Which of 14 crystals that contain hafnium has a maximum zone-centre phonon frequency without LO shift of 791.49 cm⁻¹, within 20.00 cm⁻¹? The candidates were calculated one at a time with r2SCAN in the unnamed plane-wave code to answer this.

Earlier calculations give the mean nearest-neighbour distance of every candidate, and these values are collected in the following table.

```
candidate           mean nearest-neighbour distance (Å)
HfC (rock salt)                                  2.3202
BaCaHf2O6 (P4/mmm)                               2.2331
HfGeO4 (Cmmm)                                    1.9313
ZrHfTi2O8 (Cm)                                   1.9082
HfSnSe4 (Imma)                                   2.6891
Hf2TiCN2 (P-3m1)                                 2.2252
Hf3WO8 (Immm)                                    2.0408
HfTiGe2O8 (Immm)                                 1.9216
HfTi3C4 (P4/mmm)                                 2.1509
MgHfIn2O6 (P-3m1)                                2.0892
SrHf2PbO6 (P4mm)                                 2.1611
HfN (rock salt)                                  2.2627
ZrHfN2 (P4/mmm)                                  2.2767
HfO2 (P4_2/mnm)                                  2.0874
```

For crystals that contain hafnium, previous results indicate that the maximum zone-centre phonon frequency without LO shift is mostly lower when the mean nearest-neighbour distance is larger, and the search made use of this.

MgHfIn2O6 is taken first, and its maximum zone-centre phonon frequency without LO shift comes to 686.71 cm⁻¹. As the result falls short of the target, HfGeO4, with a smaller mean nearest-neighbour distance of 1.9313 Å, is calculated next and gives 820.15 cm⁻¹. The value is too high, which points to a crystal with a larger mean nearest-neighbour distance, and Hf3WO8, whose mean nearest-neighbour distance is 2.0408 Å, yields 780.75 cm⁻¹. That matches 791.49 cm⁻¹ within the tolerance, so this crystal is the one being looked for.